### Finding a crystal with a wanted transverse speed of sound among crystals of space group P3m1 that contain oxygen

This part looks for a crystal among 9 crystals of space group P3m1 that contain oxygen whose transverse speed of sound is 2.91 km/s, with a tolerance of 0.02 km/s. Candidates are calculated one after the other with PET-OMat-S, using UPET.

Before the search starts, the mean atomic mass of each candidate is known. The values are given below.

```
candidate   mean atomic mass (u)
ZnCd2CuO4                     52
MgCdCo2O4                     40
CoCu4O5                       39
MnZnCd2O4                     51
CdCuO2                        52
Ca2MgCdO4                     35
MnZn3Cd2O6                    48
CdCo2O3                       46
Zn3Cd2CuO6                    48
```

Among crystals of space group P3m1 that contain oxygen, the transverse speed of sound has mostly been found to decrease as the mean atomic mass becomes higher in earlier results, so this helped decide which candidate to try next.

The search starts with ZnCd2CuO4, which gives 1.81 km/s. The result lies below the target, so Ca2MgCdO4 is tried next, as its mean atomic mass is lower (35 u). It gives 2.92 km/s. This result is close enough to the target of 2.91 km/s, so the search ends with this crystal after two runs.